Goal: a band gap of 1.570 eV, within 0.060 eV. Candidates: 11 crystals that contain indium. Method: r2SCAN in VASP 6.6.1, one candidate per run. Earlier calculations provide the formation energy. The table shows it for each candidate.

| candidate | structure | formation energy (eV/atom) |
|---|---|---|
| In2AsP | P-4m2 | -0.38 |
| In2Pt | antifluorite | -0.61 |
| TaInS2 | P-6m2 | -1.01 |
| Al2GaInSb4 | P-42m | -0.23 |
| YGaIn2N4 | Cm | -0.59 |
| LaAl2InO6 | R32 | -3.06 |
| InAu3Bi2 | I4/mmm | -0.04 |
| InTlS2 | R-3m | -0.70 |
| GaInSe2 | I222 | -0.51 |
| InBBiAs | R3m | 0.22 |
| ScInS2 | R3m | -1.50 |

The rule for crystals that contain indium is simple. A higher formation energy mostly comes with a smaller band gap. So formation energy guides the search. The first candidate is InAu3Bi2. Its band gap comes out as 0.000 eV. Too low. Next is TaInS2, whose formation energy is lower (-1.01 eV/atom). The result is 0.000 eV. Below the target. The next candidate, LaAl2InO6, has a lower formation energy of -3.06 eV/atom. It gives 2.465 eV. That is too high. So a crystal with a higher formation energy is next: ScInS2, with -1.50 eV/atom. It gives 0.527 eV. Step back over the results. The rule and the values so far bound the formation energy from -3.06 eV/atom to -1.50 eV/atom. No untried candidate fits inside these bounds. Best value reached: 2.465 eV, for LaAl2InO6. Runs made in total: four runs.